### Which of the crystals of space group Cm has the volume per atom we want

Here there are 15 crystals of space group Cm, and the goal is the one whose volume per atom comes to 14.14 Å³, within 0.80 Å³. Each candidate is calculated separately with SevenNet-0, using SevenNet.

The table below gives the mean atomic mass, which we already have for each candidate.

| candidate | mean atomic mass (u) |
|---|---|
| MgCd5O6 | 57 |
| Y2HfGeO7 | 49 |
| Zn5Se2S3 | 58 |
| ZnGaAgSe3 | 80 |
| TaNb2Al7Cu2 | 57 |
| FeNi3B4 | 34 |
| CuAgSi4As6 | 61 |
| Si3Ge2 | 46 |
| MgZnCd3O5 | 51 |
| VCrB2 | 31 |
| CaHf2ZnO4F4 | 50 |
| Si7GeC8 | 23 |
| Cd3Se2S | 88 |
| LaGdY10 | 99 |
| MgZn3Cd2O6 | 45 |

What guides the choice is a trend in earlier results for crystals of space group Cm: where the mean atomic mass is higher, the volume per atom is mostly larger too.

Beginning with MgZnCd3O5, we get a volume per atom of 15.01 Å³. We're above the target, so we pick Y2HfGeO7, whose mean atomic mass of 49 u is lower. That gives 15.50 Å³. That went the wrong way: Y2HfGeO7 takes us further from the target, which shows the mean atomic mass alone doesn't decide it. We keep going. We're above the target, so we pick MgZn3Cd2O6, whose mean atomic mass of 45 u is lower. That gives 13.76 Å³. So the search stops here, since this crystal is the one we were after, found after three runs.